### Finding the pressure that gives TiTaRu2 (P4/mmm) a target lattice parameter a

This section finds the pressure that gives TiTaRu2 (P4/mmm) a lattice parameter a of 3.0632 Å. The tolerance is 0.0020 Å. PBEsol calculations in VASP are used. Only the settings 0, 2, 4 and 8 GPa can be used.

The search begins at 0 GPa, which gives 3.0729 Å. The last result is too high, and pressure usually shortens the lattice parameters. The next setting is 2 GPa. It yields 3.0645 Å. This lies within the tolerance. The search stops here, after two runs.